## Finding the biaxial strain in the (001) plane at which Co3RhRu4 (Pmm2) reaches a target strain normal to the plane

Here is how I found the biaxial strain in the (001) plane at which Co3RhRu4 (Pmm2) has a strain normal to the plane of -0.6 %, to within 0.2 %. All runs were done with PBEsol in VASP. Runs are possible only at -2, -1, +1 and +2 %, so that is the set of settings to choose from.

I started at -1 % and got 0.7 %. Since the value was too high and a crystal that is stretched in a plane usually gets thinner across it, the sensible next step was +2 %. It gave -1.4 %. A linear estimate from the last two runs gives roughly +0.9 %, and since +1 % is the nearest available setting, I ran that and obtained -0.7 %. Since this lies within the tolerance, the search was complete after three runs.

Below is the full list of those runs, kept in the order in which they were made.

| strain (%) | normal strain (%) |
|---|---|
| -1 | 0.7 |
| 2 | -1.4 |
| 1 | -0.7 |